## Search for a target formation energy in a set of crystals that contain gallium

Among 9 crystals that contain gallium, a crystal with a formation energy of -0.34 eV/atom, within 0.01 eV/atom, is sought. The candidates are calculated individually with PET-OMAD-S in UPET.

The volume per atom of each candidate is known from earlier calculations and is listed below.

```
candidate          volume per atom (Å³)
GaIn3N4 (P6_3mc)                 14.397
GaIn3AsP3 (Amm2)                 24.724
Ga6Sb3AsP2 (Pmm2)                24.493
Sc4ZnGa2Ru (R-3m)                17.459
Ga5InAs4N2 (Pm)                  19.168
GaIn4Sb3P2 (Imm2)                29.218
GaIn2Sb3 (Cc)                    32.432
Ga3InP4 (P-4m2)                  21.362
Ga3BiAs2 (I-4m2)                 25.459
```

Among crystals that contain gallium, a larger volume per atom has in earlier results mostly gone together with a higher formation energy. The search makes use of this tendency.

GaIn3AsP3 is calculated first. Its formation energy is -0.23 eV/atom.

The result is too high, so a crystal with a smaller volume per atom is taken next: Ga3InP4, with a volume per atom of 21.362 Å³. It gives -0.34 eV/atom.

This is the crystal that was sought, and the search ends here.